**Search among sheets that contain molybdenum for a set electron affinity**

The search covers 13 sheets that contain molybdenum, and ends when a candidate with an electron affinity of 6.2 eV, within 0.1 eV, is found. Each rev-vdW-DF2 calculation is done in VASP.

The candidates and their mean nearest-neighbour distance, taken from earlier calculations, are shown below.

```
candidate          form  mean nearest-neighbour distance (Å)
MoS2           3 layers                                 2.41
WMoSe3S        2 layers                                 2.48
MoCl3          2 layers                                 2.40
MoBr2O2    single layer                                 2.04
WMoTeSe3       2 layers                                 2.57
WMoTe2S2       2 layers                                 2.51
WMoTe2Se2      2 layers                                 2.60
WMoBr4O4   single layer                                 2.06
WMo2Se6    single layer                                 2.54
MoSe2          4 layers                                 2.54
Hg2MoO4        2 layers                                 1.92
MoSnO5         2 layers                                 1.88
CdMoTeO6       2 layers                                 1.88
```

Earlier results for sheets that contain molybdenum show that those with a larger mean nearest-neighbour distance mostly have a smaller electron affinity, which guides the choice of candidate. The search starts with WMoTe2Se2, which gives 4.1 eV. This is too low, so a crystal with a smaller mean nearest-neighbour distance is tried next: MoSnO5, whose mean nearest-neighbour distance is 1.88 Å. It gives 6.1 eV. This is the crystal being sought, so the search ends here.